We're looking through 13 crystals that contain indium for a band gap of 0.229 eV, with a tolerance of 0.050 eV. The band gap of each candidate is calculated with LDA in CP2K as we go. These calculations start from structures relaxed earlier with another method, namely PBE. Here is the mean atomic mass of each candidate, which is already known:

| candidate | structure | mean atomic mass (u) |
|---|---|---|
| GaInSe2 | P2/m | 85.62 |
| YSc2AlIn2N6 | Cm | 43.29 |
| Sc2AlInN4 | P2/m | 35.97 |
| Y2Sc3In3N8 | Cmm2 | 48.07 |
| Al2Ga3In3N8 | Cm | 44.98 |
| YIn3N4 | Cmmm | 61.17 |
| Sc5InN6 | C2/m | 35.30 |
| In2SbAs3 | P-6m2 | 96.03 |
| AlGa3In4PN7 | Pm | 51.53 |
| YScIn2N4 | Fmmm | 52.44 |
| Al3InP4 | R3m | 39.96 |
| InFe2Co4Si | R-3m | 61.29 |
| AlIn2AsP2 | P3m1 | 65.58 |

We can lean on earlier results here. For crystals that contain indium, a higher mean atomic mass mostly comes with a smaller band gap. We start with GaInSe2, whose band gap comes out as 0.000 eV. The result lies below the target. The next candidate therefore has a lower mean atomic mass, namely AlIn2AsP2 at 65.58 u, and gives 0.247 eV. So this is the crystal we were looking for.